**Biaxial strain in the (001) plane and the minimum direct gap of Ba2ZrTiO6 (Fm-3m): locating a target value**

The task is to find the biaxial strain in the (001) plane at which Ba2ZrTiO6 (Fm-3m) has a minimum direct gap of 3.681 eV. A deviation of 0.002 eV is allowed. Each run is a calculation with HSE03, done in the unnamed code. The atomic positions and cells had already been relaxed with PBEsol. Only the following settings can be computed: -2, -1, 0, +1 and +2 %.

Start with 0 %. The calculation returns 3.671 eV. This is too low. One run does not show which way to go. So a second run is made at -1 %. It gives 3.677 eV. A linear estimate from the last two runs gives about -1.7 %. The nearest available setting is -2 %. There we get 3.681 eV. With 3.681 eV, the run at -2 % meets the target. The search is over after three runs.